We search 13 crystals that contain iron for a net spin moment per atom of 1.60 μB, within 0.04 μB, with one vdW-DF-C09 calculation in SIESTA per candidate. Previously calculated mean nearest-neighbour distances of the candidates are given in the table below.

| candidate | mean nearest-neighbour distance (Å) |
|---|---|
| Ti3Fe3Sn2 (P-6m2) | 2.6251 |
| Fe5Si3 (P6_3/mcm) | 2.3041 |
| Ca2Fe2S2OF2 (I4/mmm) | 2.2466 |
| Ba2Fe2S2OF2 (I4/mmm) | 2.4101 |
| FeSnS3 (R3m) | 2.4165 |
| Sr2Fe2S2OF2 (I4/mmm) | 2.3260 |
| Fe3Ni3Sn2 (P-6m2) | 2.5173 |
| FeNi3 (Cu3Au type) | 2.4693 |
| CaFeCO2 (P4/mmm) | 2.0222 |
| TiFeBi2O6 (R-3) | 2.0629 |
| FePt (R-3m) | 2.6657 |
| Mn3Fe3Sn2 (P-6m2) | 2.5001 |
| FeCoNiPt (Pmm2) | 2.4929 |

The choice uses the trend found earlier for crystals that contain iron: a larger mean nearest-neighbour distance mostly comes with a larger net spin moment per atom.

First, FeNi3 is calculated, giving 1.18 μB. A larger mean nearest-neighbour distance should raise the result, so FePt (2.6657 Å) is calculated next, giving 1.58 μB. The search therefore ends here, with this crystal as the one sought.